For 14 crystals that contain magnesium, the bulk modulus is calculated with PBE in VASP, candidate by candidate, until one reaches 41.78 GPa within 4.00 GPa. Earlier calculations give the formation energy of each candidate, listed below.

| candidate | structure | formation energy (eV/atom) |
|---|---|---|
| MgCdAg2 | Heusler | -0.1700 |
| Mg2In2O5 | P6_3/mmc | -1.9936 |
| MgO | wurtzite | -2.6594 |
| MgSnS2 | P4/mmm | -0.7964 |
| Mg7V | Fm-3m | 0.1700 |
| MgCd3SeS3 | P3m1 | -0.8073 |
| MgBeSe2 | P6_3mc | -0.9234 |
| MgCdO2 | P4/mmm | -1.7279 |
| Ca3MgSi2 | Pn-3m | -0.3338 |
| MgPbO3 | R3c | -1.6197 |
| MgZnCd2Se2S2 | Fmm2 | -0.8206 |
| MgZnO2 | P4/mmm | -2.0150 |
| Mg4SiSnO8 | C2/m | -2.4620 |
| MgB2 | P6/mmm | -0.1352 |

Earlier results for crystals that contain magnesium show that those with a higher formation energy mostly have a lower bulk modulus. The search uses this to choose the next candidate. The first run, for MgCdAg2, yields a bulk modulus of 70.84 GPa. The result lies above the target. Next is Mg7V, whose formation energy of 0.1700 eV/atom is higher, and the calculation gives 40.33 GPa. The result is close enough to the target, and the search stops at this crystal.